Finding a target band gap for AlInO3 (P6_3/mmc) by varying the biaxial strain in the (0001) plane

Here we search for the biaxial strain in the (0001) plane that gives AlInO3 (P6_3/mmc) a band gap of 2.900 eV, with a tolerance of 0.020 eV, by running r2SCAN calculations in VASP. Runs are available at -1.5, -0.75, 0, +0.75 and +1.5 % and at no other settings.

A first calculation at 0 % yields 3.014 eV. Since the value is too high and one run gives no direction, we probe at -1.5 %. This gives 3.169 eV. Since the value moved away from the target, we switch direction and run at +1.5 %, which gives 2.858 eV. Drawing a straight line through the last two results, we expect the target near +1.09 %. We run at +0.75 %, the closest setting we can use, and get 2.936 eV. The search ends without a match. The settings +0.75 % and +1.5 % sit next to each other, and the target of 2.900 eV falls between their results, yet both miss the tolerance. Of the two, +0.75 % comes closest with 2.936 eV. If we draw a straight line between the two results, it meets the target at roughly +1.10 %.